# Finding the share of Cd replaced by Zn at which Cd4Te2SeS (Pmm2) reaches a target lattice parameter a

To find the share of Cd replaced by Zn that gives Cd4Te2SeS (Pmm2) a lattice parameter a of 4.4018 Å (within 0.0200 Å), I ran a series of PBE calculations in VASP 6.6.1. Of all the settings one might want, only 0, 25, 50, 75 and 100 % can actually be computed.

At 100 % the result is 4.1724 Å. At an end of the range, the first value was too low. There is nothing further out to try, so the search steps inward to 50 %, where the value is 4.2790 Å. That moved in the right direction but not far enough. Going further, to 25 %, gives 4.3901 Å. That falls within the tolerance around the target, which ends the search.